**Finding a target ionisation energy among films that contain oxygen**

Question: which of 11 films that contain oxygen has an ionisation energy of 7.63 eV, within 0.20 eV? The ionisation energy is calculated with r2SCAN in VASP, one candidate at a time. We start from known values. Earlier calculations give the following mean nearest-neighbour distance for the candidates:

\begin{tabular}{lrrr}
\hline
candidate & crystal structure & film & mean nearest-neighbour distance (Å) \\
\hline
CdTiO3(10-11) & R-3 & 4.3 Å & 1.885 \\
SnSiO4(010) & P2\_12\_12 & 7.4 Å & 1.743 \\
AgReO4(001) & I4\_1/a & 8.7 Å & 1.874 \\
Cd2Sn3O8(100) & C2/m & 10.6 Å & 2.074 \\
SiO2(0001) & P3\_221 & 5.5 Å & 1.567 \\
Y2O3(0001) & P-3m1 & 11.6 Å & 2.273 \\
CsReO4(001) & I4\_1/amd & 7.3 Å & 1.959 \\
Ca4Bi2O(100) & I4/mmm & 9.4 Å & 2.699 \\
CaSO4(001) & Cmcm & 7.0 Å & 1.612 \\
Ba2TaBiO6(010) & C2/m & 9.1 Å & 2.143 \\
NaLaO2(11-20) & R-3m & 5.4 Å & 2.325 \\
\hline
\end{tabular}

In films that contain oxygen, the ionisation energy is mostly lower where the mean nearest-neighbour distance is larger. Earlier results show this, and we use it to choose.

1. Cd2Sn3O8(100) is calculated first. It gives 6.55 eV.
2. Too low. Next comes a crystal with a smaller mean nearest-neighbour distance, AgReO4(001) (1.874 Å). Result: 7.38 eV.
3. The last result is too low. So a crystal with a smaller mean nearest-neighbour distance is next: CaSO4(001), with 1.612 Å. It gives 7.49 eV.

This crystal matches the target 7.63 eV. The search stops after three runs.